The goal is a volume per atom of 12.837 Å³ for Sr2CuSbO6 (Fm-3m), within 0.008 Å³, by adjusting the strain along [001] under uniaxial stress. The runs below were done with MACE-MPA-0 in MACE. The set of settings is fixed at -1, 0, +1 and +2 %, and runs outside that set are not possible.

Starting at -1 %, the calculation gives 12.774 Å³.

Here it helps to recall that stretching a crystal usually gives it more volume. The value is currently too low, so the next run uses +1 % and gives 12.852 Å³.

With the target between the values at -1 % and +1 %, the next setting is 0 %. The result is 12.814 Å³.

The search ends without a match. Settings 0 % and +1 % are neighbours, and their results bracket 12.837 Å³, yet both fall outside the tolerance. Of the two, +1 % comes closest at 12.852 Å³. Interpolating linearly between them puts the target at roughly +0.6 %.

Below is a summary of the runs discussed so far, listed in the order they were done.

| strain (%) | volume per atom (Å³) |
|---|---|
| -1 | 12.774 |
| 1 | 12.852 |
| 0 | 12.814 |